## Finding the biaxial strain in the (001) plane at which VCoNiSi6 (I4mm) reaches a target volume per atom

The aim is to find the biaxial strain in the (001) plane at which VCoNiSi6 (I4mm) has a volume per atom of 14.08 Å³, within 0.02 Å³. Each run is a MACE-MPA-0 calculation in MACE. Calculations are limited to 0, +1, +2 and +3 %.

The first run, at 0 %, gives 13.87 Å³. Because stretching a crystal usually gives it more volume, a value that is too low calls for a move toward +1 %. That run gives 13.97 Å³. The last two results, joined by a straight line, reach the target at about +2.1 %. At +2 %, the nearest available setting, the result is 14.08 Å³. This matches the target within tolerance. Three runs in total.